The search concerns 9 crystals with the zinc-blende structure, and the goal is a bulk modulus of 59.0 GPa, within 4.0 GPa. With SevenNet-0 in SevenNet, the candidates are calculated one at a time. Earlier calculations give the volume per atom of each candidate, as listed in the following table.

```
candidate  volume per atom (Å³)
InBi                      40.17
CdSe                      29.96
GaSb                      30.04
ZnS                       20.25
AlP                       20.84
ScN                       14.68
HgS                       27.14
ZnO                       12.42
GaN                       11.74
```

For crystals with the zinc-blende structure, earlier results link a larger volume per atom to a lower bulk modulus in most cases. The choice of the next candidate follows this rule.

The first candidate is ZnO, whose bulk modulus comes out at 129.4 GPa. With the last value too high, HgS is taken next, as its volume per atom (27.14 Å³) is larger. The calculation yields 45.0 GPa. The result lies below the target. The next candidate therefore has a smaller volume per atom, namely AlP at 20.84 Å³, and gives 86.0 GPa. No further candidate remains whose volume per atom lies between 20.84 Å³ and 27.14 Å³, the range in which the results so far and the rule of the search locate a crystal with 59.0 GPa. The best approach to it was made by HgS, at 45.0 GPa, and the search is concluded.